### Dependence of the volume per atom of AlGaIn6N8 (Pm) on pressure

A target volume per atom of 14.15 Å³, with a tolerance of 0.06 Å³, is set for AlGaIn6N8 (Pm). The required pressure is located by calculations with PBE in SIESTA. No settings other than 0, 3, 6, 9 and 12 GPa can be used for runs.

The initial calculation is performed at 0 GPa and yields 15.10 Å³. The value obtained so far is too high. Since pressure lowers the volume per atom, 6 GPa was run next, and 14.44 Å³ was obtained. A straight-line estimate through the last two points gives about 8.6 GPa. The nearest available setting is 9 GPa, and it yields 14.16 Å³. The result is close enough to 14.15 Å³, so the search is ended. In total, three runs were made.